The aim is to identify, among 9 sheets that contain tellurium, one with an energy above the bulk of 0.56 J/m² (within 0.01 J/m²), calculating candidates one after another with PBEsol+D3(BJ) in SIESTA 5.4.2.

For reference, the table below lists the mean nearest-neighbour distance of all candidates, taken from earlier calculations.

```
candidate            form  mean nearest-neighbour distance (Å)
InTe             2 layers                               2.7956
HgPbTeSe     single layer                               2.7969
Bi2Te3       single layer                               3.0762
In4TeSe2S    single layer                               2.6329
Sb2As2Te5Se      2 layers                               2.8640
BiSbTe3      single layer                               3.0417
BiSbTe2Se        3 layers                               2.9740
Ga2In2TeSe3  single layer                               2.5354
Bi3SbTe6         2 layers                               3.0485
```

Earlier results for sheets that contain tellurium show that those with a larger mean nearest-neighbour distance mostly have a higher energy above the bulk. This trend guided the choice of candidates.

1. Calculation starts with BiSbTe2Se, which gives 0.91 J/m².
2. Too high. A crystal with a smaller mean nearest-neighbour distance is chosen, Ga2In2TeSe3 (2.5354 Å), and gives 0.49 J/m².
3. Joining the last two results by a straight line gives an estimated mean nearest-neighbour distance of about 2.6085 Å, and In4TeSe2S, with 2.6329 Å, is the closest candidate left. Its result is 0.48 J/m².
4. The result for In4TeSe2S moved away from the target, contrary to the rule of thumb, so the mean nearest-neighbour distance is evidently not all that counts. Since the value falls short, a candidate with a larger mean nearest-neighbour distance comes next. That is InTe (2.7956 Å), which gives 0.56 J/m².

This crystal is therefore the one sought, and the search ends here.